# Searching among crystals of three elements for a target band gap

The task is to find, among 16 crystals of three elements, a crystal whose band gap is 1.45 eV to within 0.20 eV. Candidates are computed one by one with PBE in GPAW 26.7.0.

The following table collects the mean nearest-neighbour distance of the candidates, as found in earlier calculations.

```
candidate,mean nearest-neighbour distance (Å)
ZrHfO4 (I4_1/a),2.0665
LiBeAs (P4/nmm),2.4485
Ta3NbSi4 (Pmmm),2.5733
NbBrO2 (P4/mmm),2.1172
MgGeO3 (R-3),1.9253
Si2GeC (Pmm2),2.0995
LiNi2S4 (spinel),2.3023
B2PN (R3m),1.6939
ScPO4 (I4_1/amd),1.6647
TaCrO4 (Cmmm),1.9967
YAlO3 (P3m1),1.9604
Si4GeC5 (R3m),1.9070
TiSi2O6 (C2),1.6614
Si2Ge3Sn3 (P3m1),2.5604
TaVC2 (P-6),2.0750
ZnBi2O6 (P4_2/mnm),2.1161
```

We choose with a rule drawn from earlier results for crystals of three elements: a larger mean nearest-neighbour distance mostly means a smaller band gap. The search begins with Si2GeC, which gives 0.00 eV. The result lies below the target. We therefore move to Si4GeC5, with a smaller mean nearest-neighbour distance of 1.9070 Å, and obtain 1.56 eV. Since the result lies within the tolerance, this is the crystal sought and no further candidates need checking.